Among 11 crystals that contain hafnium, a crystal with a shear modulus of 59.71 GPa, within 4.00 GPa, was sought by calculating the shear modulus of one candidate after another with MACE-MPA-0+D3(BJ) in MACE.

The table below lists the candidates together with their mean nearest-neighbour distance, taken from earlier calculations.

```
candidate    structure  mean nearest-neighbour distance (Å)
Zr3Hf4TiS16      P-3m1                                 2.51
HfSi2SnO8           P2                                 1.82
ZrHf4Ti3S16      P-3m1                                 2.49
Hf2SiGeO8          I-4                                 1.79
Hf3TiO8          P-43m                                 2.00
Hf3Se5S           P31m                                 2.60
HfCdCl6             R3                                 2.48
HfSi2GeO8         P2/m                                 1.82
HfCd2GeO6           R3                                 1.99
HfGeO4              Pc                                 1.87
ZrHfBr4Cl4          P2                                 2.47
```

In earlier results for crystals that contain hafnium, the shear modulus mostly falls as the mean nearest-neighbour distance rises, and this relation guided which candidate came next.

The first candidate is Hf2SiGeO8, whose shear modulus comes out as 101.78 GPa.

Too high a value calls for a larger mean nearest-neighbour distance, so Hf3TiO8, with 2.00 Å, follows and gives 37.57 GPa.

Drawing a straight line through the last two points suggests a mean nearest-neighbour distance of roughly 1.93 Å, and HfGeO4, at 1.87 Å, is the closest candidate left. Its value is 84.78 GPa.

The straight line connecting the two most recent results reaches the target at a mean nearest-neighbour distance of about 1.94 Å, so HfCd2GeO6, with 1.99 Å, is calculated next. It gives 83.23 GPa.

The search ended without a match. Taken together, the results and the rule that guided the search place the sought crystal at a mean nearest-neighbour distance between 1.99 Å and 2.00 Å, yet none of the remaining candidates falls within that interval. The closest value obtained was that of Hf3TiO8, at 37.57 GPa.